This section determines the share of Ge replaced by Si that gives LiAlGe (half-Heusler) a density of 2.69 g/cm³, within 0.07 g/cm³, from PBEsol calculations in VASP. The available settings are limited to 0, 25, 50, 75 and 100 %.

A first run at 100 % gives a value of 2.01 g/cm³. The result at the extreme setting lies below the target, which leaves settings on a single side. Of these, 50 % is the next to run, and it returns 2.69 g/cm³. The search ends at 50 %, which gives 2.69 g/cm³ and thus meets the target.